### Matching a wanted volume per atom within crystals that contain hafnium

The goal is a crystal with a volume per atom of 13.4 Å³. A deviation of up to 0.6 Å³ is accepted. There are 13 crystals that contain hafnium to choose from. We calculate them one by one with PET-OMAD-S in UPET. The table below gives the known mean atomic mass of each candidate.

| candidate | structure | mean atomic mass (u) |
|---|---|---|
| Sr2HfTiO6 | Fm-3m | 49.8 |
| Hf2CoNi3Si4 | Cm | 70.4 |
| Zr5HfAl2N2 | Amm2 | 71.7 |
| HfTiC2 | P4/nmm | 62.6 |
| Zr2HfNbN4 | Cmmm | 63.7 |
| HfNbB4 | Pmmm | 52.4 |
| HfV3Si4 | Pm | 55.5 |
| Hf3NbN4 | Pm-3m | 85.6 |
| Zr3HfNi4Sn4 | P-43m | 96.8 |
| HfWS5 | I4mm | 74.7 |
| Zr4HfO10 | R-3m | 46.9 |
| Hf6CoBi2 | P-62m | 172.0 |
| HfSnS4 | I-4m2 | 70.9 |

Among crystals that contain hafnium, earlier results link a higher mean atomic mass to a larger volume per atom in most cases. This guides the search.

For Zr3HfNi4Sn4, the first candidate, the volume per atom is 18.6 Å³.

Too high. The next candidate should have a lower mean atomic mass. Zr5HfAl2N2, at 71.7 u, gives 17.0 Å³.

Since the result is too high, HfV3Si4 comes next. Its mean atomic mass of 55.5 u is lower. The calculation gives 13.9 Å³.

This is the crystal that was looked for. The search took three runs.